**Crystals that contain niobium screened by formation energy**

Goal: a formation energy of −0.78 eV/atom, with a tolerance of 0.06 eV/atom. Candidates: 11 crystals that contain niobium. Method: PBE in SIESTA, one crystal per run.

Each candidate comes with a known mean atomic mass, as follows:

<table>
<tr><th>candidate</th><th>mean atomic mass (u)</th></tr>
<tr><td>NbWMo (Cmcm)</td><td>124.23</td></tr>
<tr><td>HfTi2NbO8 (C2/m)</td><td>41.26</td></tr>
<tr><td>NbMo3N4 (C2/m)</td><td>54.60</td></tr>
<tr><td>Ta2NbC3 (P-6m2)</td><td>81.81</td></tr>
<tr><td>Nb2SiC (P4/mmm)</td><td>56.48</td></tr>
<tr><td>TaNbV (Imma)</td><td>108.27</td></tr>
<tr><td>Hf5NbC2N4 (P-3m1)</td><td>88.78</td></tr>
<tr><td>NbVW2 (P2/m)</td><td>127.88</td></tr>
<tr><td>TaNb2V3N6 (P-6)</td><td>50.30</td></tr>
<tr><td>NbRh3 (Cu3Au type)</td><td>100.41</td></tr>
<tr><td>Ta5NbC2N (P1)</td><td>115.08</td></tr>
</table>

For crystals that contain niobium, a higher mean atomic mass has mostly come with a higher formation energy in earlier results, and the choice uses this.

First up: TaNbV. Result: 0.04 eV/atom. The last result is above the target, so the search moves to a lower mean atomic mass. Ta2NbC3, with 81.81 u, gives −0.25 eV/atom. Above target, so NbMo3N4 is chosen for its lower mean atomic mass of 54.60 u. It yields −0.77 eV/atom. Done in three runs: this crystal is the one that was looked for.